**Searching among crystals that contain indium for a crystal with a chosen shear modulus**

Calculations at the PET-OMat-S level in UPET are used here to find, one by one, which of 13 crystals that contain indium has a shear modulus of 100.2 GPa, within 3.0 GPa. Each candidate's mean nearest-neighbour distance, taken from earlier calculations, appears in the following table.

| candidate | structure | mean nearest-neighbour distance (Å) |
|---|---|---|
| HfIn2WO7 | Cm | 2.001 |
| AlGaIn4As3P3 | Cm | 2.506 |
| AlIn5Sb6 | Cm | 2.813 |
| Al4In4Sb5As3 | Pmm2 | 2.659 |
| ScInN2 | Pmmn | 2.264 |
| In4SbAs2P | R3m | 2.670 |
| La3InB | Pm-3m | 2.886 |
| NaLiIn2Se4 | C222_1 | 2.631 |
| Mn2Al3InCo2 | Fmmm | 2.574 |
| Al2InSbAs2 | P3m1 | 2.536 |
| Ga2InAs2P | I-4m2 | 2.489 |
| ZrTaInC | P-6m2 | 2.446 |
| Nb15In | Pm-3m | 2.851 |

Guiding the choice is a rule from earlier results for crystals that contain indium: as mean nearest-neighbour distance rises, shear modulus mostly falls. Starting with La3InB, the calculation gives 17.5 GPa. Since the result is too low, ScInN2 is chosen next for its smaller mean nearest-neighbour distance of 2.264 Å, and it gives 100.9 GPa. This crystal is the one that was looked for, and the search ends here.